## Finding the share of Be replaced by Zn that gives Be (hcp) a chosen density of states near the Fermi level

We want the density of states near the Fermi level of Be (hcp) to come to 0.205 states/eV per atom, within 0.006 states/eV per atom, and ask which share of Be replaced by Zn achieves this. The answer comes from PBEsol calculations in VASP 6.6.1. The choice is restricted to 0, 33.3, 50, 83.3 and 100 %, since these are the only settings at which a run can be made.

At 83.3 %, the starting point, the result is 0.191 states/eV per atom. This is too low, and a single run does not tell us which way to go. A second run at 100 % gives 0.207 states/eV per atom. This result lies within the tolerance, which completes the search.